# Steering the in-plane stress of In2AsN (P3m1) with the biaxial strain in the (0001) plane

Which biaxial strain in the (0001) plane puts the in-plane stress of In2AsN (P3m1) at -0.692 GPa, allowing 0.100 GPa either way? Runs with PBE+D3 in CP2K provide the answer. The calculations could be run only at -1, -0.5, +0.5 and +1 %.

The search begins at +1 %, which gives 1.174 GPa.

A known effect guides the next step: more stretching needs more tensile stress. The value so far is too high. So the search moves to +0.5 %. That run gives 0.595 GPa.

Following a straight line through the last two points leads to about -0.61 %. The nearest setting on offer is -0.5 %, and it yields -0.631 GPa.

It lies within the tolerance of the target. No further run is needed.